Band gap screening across crystals of space group Cm

Sought: a crystal, out of 13 crystals of space group Cm, whose band gap is within 0.08 eV of 4.04 eV. Method: r2SCAN. Program: VASP 6.6.1. One candidate per run. For each candidate, the formation energy from earlier calculations is as follows.

```
candidate,formation energy (eV/atom)
HfSnSO3,-2.2763
ScAlGaIn3N6,-0.7108
Cd4Te2SeS,-0.6389
TaNb5CN2,-0.9373
HfSi2Ge2C,0.1484
W3Mo5N8,-0.4567
Sc5AlInN7,-1.7156
Ag2HgSiSe3O,-0.5416
La3ScO6,-3.7161
AlGa2In3Sb6,-0.2157
MgSiO3,-2.7518
AlGaIn8Sb10,-0.2361
Ge3Sn2Se4S,-0.2434
```

Earlier results for crystals of space group Cm show that those with a higher formation energy mostly have a smaller band gap. This guides the choice of candidates. The search begins with W3Mo5N8, for which the calculated band gap is 0.00 eV. The result is too low. La3ScO6, with a lower formation energy of -3.7161 eV/atom, follows and gives 4.07 eV. This crystal satisfies the tolerance for the target value 4.04 eV, which ends the search after two runs.